Which of these 11 crystals that contain selenium has a formation energy of -0.5268 eV/atom, give or take 0.0300 eV/atom? One candidate at a time, LDA calculations in SIESTA answer that.

Already known for every crystal is the mean atomic mass, given in the table below.

| candidate | structure | mean atomic mass (u) |
|---|---|---|
| Si3GeSe4S4 | P1 | 50.1 |
| Cd4HgSe5 | Imm2 | 104.5 |
| Zr2HfSe6 | Immm | 92.8 |
| Sc4Ge2Te5Se3 | R3m | 85.7 |
| HfSnSe2S2 | Cm | 86.5 |
| ReW2MoSe8 | Pm | 106.8 |
| Bi2Te2Se | R-3m | 150.4 |
| Ni2SeS | P3m1 | 57.1 |
| BiSbTeSe2 | P2/m | 123.3 |
| LiIn2BiSe2 | I-4m2 | 100.6 |
| CdSe | P6_3/mmc | 95.7 |

Going by earlier results for crystals that contain selenium, those with a higher mean atomic mass mostly have a higher formation energy. This guides which one to try.

The first candidate is BiSbTeSe2, and its formation energy comes out as -0.2632 eV/atom.

Too high. Moving to a lower mean atomic mass, the next candidate is LiIn2BiSe2 at 100.6 u, giving -0.5171 eV/atom.

With that, the search is over, since this crystal meets the target within tolerance.